The maximum zone-centre phonon frequency without LO shift of crystals of space group R3m: a targeted search

This page records a search among 13 crystals of space group R3m for a maximum zone-centre phonon frequency without LO shift of 509.8 cm⁻¹ (tolerance 10.0 cm⁻¹). Each candidate was calculated individually with MACE-MPA-0 as implemented in MACE 0.3.16. The bulk modulus of each candidate is known from earlier calculations and is listed in the table below.

```
candidate    bulk modulus (GPa)
Zn3Cd2Se2S3                  55
AlGa7As6N2                   72
SrTiO3                      130
Ga5AsP3N                     79
Hf4TiCN4                    271
AlIn3SbP3                    64
Zn3Cu2O5                    127
In5P3N2                      77
HfTi4Cr2N7                  230
Al2Ga3SbP4                   76
AlFe3N4                     116
In7As6P                      55
Ga2In3Sb4As                  44
```

In earlier results for crystals of space group R3m, crystals with a higher bulk modulus have mostly shown a higher maximum zone-centre phonon frequency without LO shift. This observation is used to choose among the candidates.

1. The first candidate is HfTi4Cr2N7, whose maximum zone-centre phonon frequency without LO shift comes out as 540.7 cm⁻¹.
2. To lower the result, a candidate with a lower bulk modulus is needed. SrTiO3, at 130 GPa, gives 545.9 cm⁻¹.
3. The result for SrTiO3 does not follow the expected trend and moves away from the target. The bulk modulus is therefore only a partial guide, and further candidates are considered. The next candidate is AlFe3N4, selected for its lower bulk modulus of 116 GPa, since the previous value was too high. Its result is 570.0 cm⁻¹.
4. Against the rule of thumb, AlFe3N4 takes the result further from the target. This indicates that the bulk modulus does not account for everything, and the search is continued. To lower the result, a candidate with a lower bulk modulus is needed. Ga5AsP3N, at 79 GPa, gives 533.3 cm⁻¹.
5. As the result exceeds the target, the search moves to a lower bulk modulus. The next candidate, AlIn3SbP3 (64 GPa), yields 363.2 cm⁻¹.
6. Linear estimate from the last two points: target at a bulk modulus of about 77 GPa. Closest remaining candidate: In5P3N2, at 77 GPa. Result: 505.0 cm⁻¹.

Since the value is within the tolerance, this crystal is identified as the one sought, and no further candidates need to be examined.